We want to find the strain along [110] under uniaxial stress at which SiGe (zinc blende) has a band gap of 0.34 eV, give or take 0.01 eV. To get there we run PBEsol calculations in FLEUR. The crystal structures were relaxed beforehand with HSE06, and these calculations start from those structures. The settings we can run are 0, +0.75, +1.5 and +2.25 %, and those are the only ones available to us.

Starting at 0 %, we get 0.47 eV.

Starting at the edge of the available settings gave a value above what we want. Nothing lies past that edge, so the search can only continue inward, with +0.75 %. That run gives 0.41 eV.

A straight line through the last two runs reaches the target at about +1.62 %. The nearest setting we can use is +1.5 %, and it gives 0.34 eV.

Close enough, so no further runs are needed.